## A target maximum zone-centre phonon frequency without LO shift among crystals that contain magnesium

For a set of 15 crystals that contain magnesium, the task is to find one with a maximum zone-centre phonon frequency without LO shift of 557.15 cm⁻¹, within 20.00 cm⁻¹. Candidates are calculated one by one with PBEsol in Quantum ESPRESSO 7.5.

For each candidate, the volume per atom was already available from earlier calculations:

```
candidate          structure  volume per atom (Å³)
KMgH3       cubic perovskite                 12.51
MgZrAl2O6             P4/mmm                  9.53
Mg2ZnCdTe4                Pm                 32.16
LiMgP           half-Heusler                 17.72
MgZn2O3                   R3                 11.81
MgF2                fluorite                 10.03
MgTe               NiAs type                 25.75
MgIr2O4               spinel                 11.55
K2MgF4                I4/mmm                 14.69
MgTe               rock salt                 25.76
Mg2TeS                  P3m1                 27.48
MgCd2Te2Se                Cm                 31.73
MgBe2As2               P-3m1                 15.72
LaMg2Te3F              P-6m2                 24.77
MgZn3O4                 P3m1                 11.81
```

The next candidate was chosen using a trend from earlier results for crystals that contain magnesium: a larger volume per atom mostly goes with a lower maximum zone-centre phonon frequency without LO shift. We start with LiMgP, which gives a maximum zone-centre phonon frequency without LO shift of 346.43 cm⁻¹. Since the value is too low, the next candidate is MgIr2O4, with a smaller volume per atom of 11.55 Å³. Its result is 568.78 cm⁻¹. The search stopped here, since this crystal gives the required value within the tolerance.